Question: which of 11 crystals of four elements has a volume per atom of 16.477 Å³, within 0.300 Å³? The volume per atom is calculated for one candidate at a time with MACE-MPA-0 in MACE 0.3.16.

Already available for all candidates is the mean atomic mass, shown below.

```
candidate	structure	mean atomic mass (u)
Zn3Hg3SeS5	P3m1	86.43
Sr2HgOsO6	Fm-3m	66.21
SiGeSnN4	Pm	39.35
ZnCuSi2O6	R3	28.11
Ca2TaBiO6	C2/m	56.61
Sc3AlGa4O12	P1	31.64
Ni4Pt4Ge3Sn5	Pm	114.16
Sr3HfTi2O9	P-3m1	45.41
Ca3Ti2SnO9	Cm	31.91
TiAlBi2O6	Amm2	58.88
K2NbBiO6	Fm-3m	47.61
```

Among crystals of four elements, a higher mean atomic mass has mostly gone with a larger volume per atom in earlier results, and the search uses this as a guide.

Run 1: Ca2TaBiO6, with 14.369 Å³. Since the result falls short, Sr2HgOsO6 is chosen for its higher mean atomic mass of 66.21 u. Result: 14.915 Å³. The next choice follows a straight line through the last two results, which reaches the target at a mean atomic mass near 93.67 u. Nearest remaining is Zn3Hg3SeS5 (86.43 u), with 24.047 Å³. After three runs, the search ends without a candidate. The guiding rule and the data collected place the required mean atomic mass between 66.21 u and 86.43 u, and no remaining untried candidate lies there. Closest result: Sr2HgOsO6, with 14.915 Å³.